### Selecting a crystal from crystals of space group I4/mmm by its volume per atom

Which of 12 crystals of space group I4/mmm has a volume per atom of 26.55 Å³, to within 0.60 Å³? To answer this, the volume per atom is calculated candidate by candidate with r2SCAN, using VASP. Already available for every candidate is the mean atomic mass, listed in the following table.

| candidate | mean atomic mass (u) |
|---|---|
| CeRu2Si2 | 79.7 |
| V2Ga | 57.2 |
| MgPb2TeSe2 | 120.7 |
| ZnSn4Se5 | 93.5 |
| TaCo2Si2 | 71.0 |
| BaMnSb2 | 108.9 |
| V2Pb3O7 | 69.6 |
| CaRu2P2 | 60.8 |
| SrS2 | 50.6 |
| Al3In | 48.9 |
| TiH2 | 16.6 |
| Cs2InAgCl2F4 | 63.5 |

Among crystals of space group I4/mmm, a higher mean atomic mass has in earlier results mostly gone together with a larger volume per atom. The search uses this to decide which candidate to try.

The search starts with V2Pb3O7, whose volume per atom is calculated to be 12.72 Å³.

To raise the value toward the target, a crystal with a higher mean atomic mass is chosen next: MgPb2TeSe2, at 120.7 u, which gives 28.39 Å³.

By a straight line through the last two results, the target lies near a mean atomic mass of 114.7 u. BaMnSb2 comes closest among the rest (108.9 u) and gives 31.00 Å³.

Against the expectation, the value for BaMnSb2 lies further from the target, which shows that the mean atomic mass does not determine the outcome by itself. We proceed with the search. Because the last result is too high, we move to ZnSn4Se5, whose mean atomic mass of 93.5 u is lower. The calculation yields 26.85 Å³.

The calculation for ZnSn4Se5 gives 26.85 Å³, which is within the tolerance, so the search is complete after four runs.